Dependence of the mean nearest-neighbour distance of TiSnS4 (P3m1) on the strain along [11-20] under uniaxial stress

At what strain along [11-20] under uniaxial stress does the mean nearest-neighbour distance of TiSnS4 (P3m1) come to 2.497 Å, within 0.001 Å? To find out, calculations were run with PBE+D3(BJ) in VASP 6.6.1. Calculations are available only at the settings -2.25, -1.5, -0.75 and 0 %.

At −1.5 %, the first calculation yields 2.486 Å.

It is established that stretching a crystal usually moves its atoms apart. Since the value so far is too low, the search moved to −0.75 %, where the calculation gave 2.491 Å.

The last two results, joined by a straight line, point to about +0.15 %. Since the nearest available setting is 0 %, the next run is made there. It gives 2.497 Å.

This meets the target of 2.497 Å within the tolerance, and the search concludes after three runs.